Screening crystals of space group P3m1 that contain sulfur by effective electron mass

We want a crystal among 15 crystals of space group P3m1 that contain sulfur whose effective electron mass is 0.08 mₑ to within 0.01 mₑ. Each candidate is calculated separately with PBEsol in GPAW. Known minimum direct gaps from earlier calculations, one per candidate:

| candidate | minimum direct gap (eV) |
|---|---|
| MgZn2SeS2 | 1.73 |
| Mg2Zn3CdS6 | 1.73 |
| Zn2HgSeS2 | 0.56 |
| BaBeS2 | 2.02 |
| CdSnTeS | 0.83 |
| Zn2Cd4Se5S | 0.59 |
| MgZnPbS3 | 1.52 |
| CaZn3SeS3 | 1.67 |
| ZnCd2S3 | 1.14 |
| Zn2CdSeS2 | 0.64 |
| ZnCd3SeS3 | 0.66 |
| Mg5Cd3S8 | 1.71 |
| MgCd2S3 | 1.49 |
| Zn6CdHgS8 | 0.84 |
| MgZn2Cd3S6 | 1.36 |

Earlier calculations on crystals of space group P3m1 that contain sulfur show minimum direct gaps and effective electron masses rising mostly together: a larger minimum direct gap tends to come with a larger effective electron mass. The search relies on this.

The search starts with Zn2CdSeS2, which yields 0.11 mₑ. This is too high, so the next candidate has a smaller minimum direct gap: Zn2HgSeS2, at 0.56 eV. It gives 0.08 mₑ. This is the crystal the search was looking for. It took two runs.